Screening crystals of space group P-43m for a target transverse speed of sound

Task: find which of 10 crystals of space group P-43m has a transverse speed of sound of 4.069 km/s, within 0.090 km/s. The transverse speed of sound is calculated for one candidate at a time, with PBE in VASP.

Earlier calculations give the volume per atom of each candidate:

```
candidate    volume per atom (Å³)
Zn3CdS4                     21.56
Ga4Sb3P                     27.51
Hg4Te3Se                    35.32
GaAl3N4                     10.92
Ge7Sn                       25.40
Li3NbS4                     28.22
Ga3AlAs4                    23.70
In4PN3                      18.39
Al4SbAs3                    25.14
Zr4Co4Sb3As                 18.34
```

Earlier results on crystals of space group P-43m are used here. In that group, the transverse speed of sound is mostly lower where the volume per atom is larger.

Start: Ga4Sb3P, with a transverse speed of sound of 2.501 km/s.

The value falls short. A crystal with a smaller volume per atom should help. Zr4Co4Sb3As, at 18.34 Å³, gives 3.151 km/s.

Too low. We choose GaAl3N4, with a smaller volume per atom of 10.92 Å³. It gives 5.423 km/s.

Search closed. Based on the results so far and the search rule, the target crystal should have a volume per atom between 10.92 Å³ and 18.34 Å³. No untried candidate falls in that range. The closest result was that of Zr4Co4Sb3As, at 3.151 km/s.